At which biaxial strain in the (0001) plane does the minimum direct gap of Zn2SiSnO6 (R3) come to 3.43 eV, within 0.03 eV? Calculations with r2SCAN, run in GPAW, are used to find out. Calculations are available only at -2.4, -1.2, 0, +1.2 and +2.4 %.

The search begins at 0 %, which gives 3.27 eV.

This is too low, and a single run does not show which way to move, so a second run is made at +2.4 %. It gives 2.89 eV.

A linear estimate from the last two runs puts the target at roughly -1.0 %. The closest setting available is -1.2 %, and it gives 3.43 eV.

The result is within the tolerance, and no further runs are needed.

The runs discussed, in the order in which they were done:

| strain (%) | minimum direct gap (eV) |
|---|---|
| 0 | 3.27 |
| 2.4 | 2.89 |
| -1.2 | 3.43 |